**Target mean nearest-neighbour distance of AlIn2N3 (Imm2): scan in thickness of a film with (010) faces**

This section finds the thickness of a film with (010) faces giving AlIn2N3 (Imm2) a mean nearest-neighbour distance of 1.9885 Å, within 0.0006 Å, using PET-OMat-S calculations in UPET 0.3.1. The permitted settings are 5.1, 10.2, 15.2 and 20.3 Å. No other values can be requested.

Starting value: 1.9787 Å at 5.1 Å. After the first run, at a boundary setting, the value fell short of the target. The search continues on the one remaining side with 15.2 Å, which yields 1.9888 Å. This is within the tolerance, and the search ends.